### Zr2CN (P4/mmm): setting the volume per atom by strain along [100] under uniaxial stress

The question is which strain along [100] under uniaxial stress brings the volume per atom of Zr2CN (P4/mmm) to 12.44 Å³, within 0.01 Å³. Calculations with vdW-DF-cx in SIESTA 5.4.2 answer it. The set of possible settings is limited to 0, +0.75, +1.5 and +2.25 %.

Starting at 0 % yields 12.39 Å³. The value so far is too low. It is known that stretching a crystal usually gives it more volume. This points to +0.75 %. The run there gave 12.44 Å³. This is close enough to 12.44 Å³. The search is complete.